Here, PET-MAD-S 1.6 calculations in UPET locate the share of Ca replaced by Sr that gives CaMg2 (P6_3/mmc) a density of 1.90 g/cm³ to within 0.03 g/cm³. Only the settings 0, 25, 50, 75 and 100 % are available for this search.

The search begins at 0 %, which yields 1.71 g/cm³. The opening run takes the outermost setting and falls short of the target. No setting lies further out, so the next candidate is 50 %. It gives 2.05 g/cm³. The last two runs, joined by a straight line, point to about 28 %. The search takes 25 %, the nearest available, and obtains 1.89 g/cm³. This lies within the tolerance, so the search stops here.